This search uses PBEsol in ABINIT to find out at which pressure the band gap of ZrGeO4 (P-4m2) comes to 1.25 eV, within 0.01 eV. For this, the options are 0, 3, 6 and 12 GPa, with nothing outside that list.

At 0 GPa, the first result is 1.05 eV. Run one used an extreme setting, and its value was too low. That leaves settings on one side only, and 6 GPa comes next, giving 1.17 eV. Using a straight line through the two latest runs, the estimate is about 10.0 GPa. The nearest setting available is 12 GPa. Result: 1.25 eV. That is within tolerance of the target, so the search stops here after three runs.